**Crystals that contain vanadium screened for a wanted Young's modulus**

Which of 15 crystals that contain vanadium has a Young's modulus of 139.29 GPa, within 20.00 GPa? We calculated the Young's modulus with PET-OMat-S in UPET, one candidate at a time.

Earlier calculations provide the formation energy for all candidates. The table lists them.

| candidate | formation energy (eV/atom) |
|---|---|
| Nb2VSn (Ama2) | -0.103 |
| NbVCrN3 (P-62m) | -0.849 |
| VGaGeC (R3m) | 0.452 |
| V2PN (R-3m) | -0.844 |
| ZrV2C3 (I4/mmm) | -0.467 |
| VWN2 (Imm2) | -0.822 |
| Nb3V2N5 (Amm2) | -1.117 |
| VPt2 (Immm) | -0.557 |
| HfTiVN3 (I4mm) | -1.530 |
| TaVMo2P4 (Pmm2) | -0.756 |
| Ti2VCN2 (P-3m1) | -1.242 |
| NbVSi2 (R-3m) | -0.115 |
| ZrVSi4 (F222) | -0.428 |
| V2Al (P4_2/mnm) | -0.161 |
| VNiSi (half-Heusler) | -0.356 |

We guided the choice by a trend seen in earlier results for crystals that contain vanadium. Those with a higher formation energy mostly show a lower Young's modulus.

1. The first candidate is VNiSi. Its Young's modulus is 188.53 GPa.
2. The value is too high. The next candidate, V2Al, has a higher formation energy of -0.161 eV/atom and gives 169.33 GPa.
3. The result exceeds the target. Nb2VSn, with its higher formation energy of -0.103 eV/atom, gives 97.49 GPa.
4. To raise the result, we chose NbVSi2, whose formation energy is lower (-0.115 eV/atom). This gives 131.95 GPa.

This is the crystal that was sought.